The pressure that gives ZnSnO3 (C2/m) a chosen minimum direct gap

Calculations with PBE, run in VASP, were used to find the pressure that brings the minimum direct gap of ZnSnO3 (C2/m) to 0.80 eV, allowing a deviation of 0.01 eV. Calculations for this entry are available only at 0, 1.5, 3 and 6 GPa.

The search begins at 0 GPa, where the result is 0.70 eV.

The opening run sat at the end of the available range and fell short of the target. Only one direction is left to try, so 3 GPa follows, with a result of 0.80 eV.

With this the result falls inside the tolerance, so no further runs are needed.